Which of 15 crystals that contain sulfur has an effective hole mass of 0.645 mₑ, within 0.020 mₑ? We calculate the effective hole mass for one candidate at a time, with r2SCAN+D3(BJ) in VASP 6.6.1. All structures are first relaxed with PBE+D3(BJ). Only then do we compute the values.

For each candidate, earlier calculations provide the minimum direct gap. We list these values below.

| candidate | structure | minimum direct gap (eV) |
|---|---|---|
| Ga4Tl4Se5S3 | P3m1 | 0.366 |
| ZnPS3 | C2/m | 2.784 |
| SnS2 | CdI2 type | 2.171 |
| ZnPbSeS | P3m1 | 0.511 |
| SiSnSe2S2 | Pm | 1.042 |
| Sn4Se5S3 | Pm | 1.083 |
| Ga3InSe3S | P3m1 | 1.234 |
| GaInS2 | P3m1 | 1.376 |
| AlGaIn4Se3S3 | Cm | 1.774 |
| Ga3InSeS3 | P3m1 | 1.563 |
| BiSb3S6 | R3m | 0.449 |
| Al4Te2SeS | P3m1 | 1.828 |
| Bi2Sb2Te3S3 | Cm | 0.622 |
| GaInSeS | P6_3mc | 0.998 |
| SnSeS | P1 | 1.243 |

For crystals that contain sulfur, earlier results link the two properties: when the minimum direct gap is larger, the effective hole mass is mostly larger. We choose candidates with this in mind.

1. We start with BiSb3S6. The result is 0.300 mₑ.
2. We need a higher value, so we move to a larger minimum direct gap. AlGaIn4Se3S3 has 1.774 eV and gives 0.460 mₑ.
3. Too low. ZnPS3 has a larger minimum direct gap, 2.784 eV. Its result is 0.640 mₑ.

That matches the target of 0.645 mₑ, and we stop here after three runs.